## Crystals of space group P6_3/mmc: selection by density

Which of 11 crystals of space group P6_3/mmc has a density of 2.500 g/cm³, within 0.400 g/cm³? To answer this, the density is calculated for one candidate at a time with r2SCAN in the unnamed plane-wave code.

The mean atomic mass is already known for every candidate and is listed below.

| candidate | mean atomic mass (u) |
|---|---|
| Pd | 106.42 |
| K | 39.10 |
| Rh | 102.91 |
| Na | 22.99 |
| Mg | 24.30 |
| Nb | 92.91 |
| BiTe | 168.29 |
| GaAs | 72.32 |
| Ti2O | 37.24 |
| CdS | 72.23 |
| SnTe | 123.16 |

For crystals of space group P6_3/mmc, earlier results indicate that the density is mostly higher where the mean atomic mass is higher. This trend guides the choice.

The first candidate is Ti2O, with a calculated density of 5.073 g/cm³. Since the result exceeds the target, the next candidate is Na, with a lower mean atomic mass of 22.99 u. Its result is 1.027 g/cm³. The last two results, on a straight line, point to a mean atomic mass near 28.18 u. Among the candidates not yet calculated, Mg (24.30 u) lies nearest and gives 1.784 g/cm³. The search ended without a match. Based on the results gathered and the rule that guided the search, the wanted crystal was expected to have a mean atomic mass between 24.30 u and 37.24 u, yet none of the untried candidates fell within that range. The closest result was that of Mg, at 1.784 g/cm³.